Among 15 crystals that contain aluminium, a crystal with a band gap of 4.2 eV, within 0.1 eV, is sought. Candidates are calculated one after another with TPSS, using VASP. The underlying structures are those obtained from an earlier relaxation with PBEsol. The candidates are listed below together with their mean atomic mass, which is known in advance.

| candidate | mean atomic mass (u) |
|---|---|
| Al2GaIn5Sb8 (Cm) | 104.49 |
| Sr2VAlO6 (Fm-3m) | 34.92 |
| AlGaIn2Sb4 (Pm) | 101.67 |
| AlGa2InAs4 (I-42m) | 72.62 |
| GaAlAs2 (R3m) | 61.64 |
| AlInAsP (Pmn2_1) | 61.92 |
| Al2In3P5 (Cm) | 55.33 |
| AlSb (zinc blende) | 74.37 |
| AlGa2InS6 (R3) | 47.36 |
| AlGa3O6 (Cm) | 33.21 |
| AlN (wurtzite) | 20.49 |
| Al3GaTe4 (I422) | 82.63 |
| AlGaAsN (Pm) | 46.41 |
| Al2Ni2CuIr (P-4m2) | 71.19 |
| ZnAl3Ni4 (P4/mmm) | 47.64 |

Among crystals that contain aluminium, earlier results indicate that a higher mean atomic mass mostly goes with a smaller band gap. The search uses this as a guide.

Beginning with AlSb, the calculation yields a band gap of 1.3 eV. The result lies below the target. Moving to a lower mean atomic mass, the next candidate is AlN (20.49 u), which gives 4.2 eV. This crystal is therefore the one sought, and the search ends here.